Among 15 crystals that contain oxygen, we look for one with a maximum atomic spin moment of 4.75 μB ± 0.10 μB. Candidates are calculated one by one with PBE in CP2K. The calculations start from structures that had already been relaxed with PBEsol. The table lists the density of states near the Fermi level of each candidate, taken from earlier calculations.

| candidate | structure | DOS within 0.2 eV of the Fermi level (states/eV per atom) |
|---|---|---|
| Sr2ZrRuO6 | P4/mmm | 0.46 |
| KCrSbO3 | Imm2 | 0.29 |
| RhMoS2O2 | Cmmm | 0.72 |
| Y2AlRuO6 | P4/mmm | 0.38 |
| RuSnPb2O6 | P4/mmm | 0.33 |
| RuSnPb2O6 | I4/m | 0.43 |
| Ba2CoWO6 | Fm-3m | 0.47 |
| SrCaRu2O6 | I-42m | 1.05 |
| ZrCo2PbO6 | P4/mmm | 0.36 |
| TaFePb2O6 | P4/mmm | 0.24 |
| Mg4MnO5 | I4/mmm | 0.04 |
| La2AlRuO6 | Fm-3m | 0.37 |
| La2ScVO6 | P4/mmm | 0.28 |
| VAlO3 | R-3 | 0.47 |
| MgFePb2O4 | Pmmm | 0.24 |

The choice follows a trend from earlier results for crystals that contain oxygen: where the density of states near the Fermi level is higher, the maximum atomic spin moment is mostly smaller. The first candidate is La2AlRuO6, with a maximum atomic spin moment of 0.60 μB. This is too low, so the next candidate has a lower density of states near the Fermi level: Mg4MnO5, at 0.04 states/eV per atom. It gives 4.69 μB. With this result, the crystal fits the target of 4.75 μB, and no further candidates are needed. The search took two runs.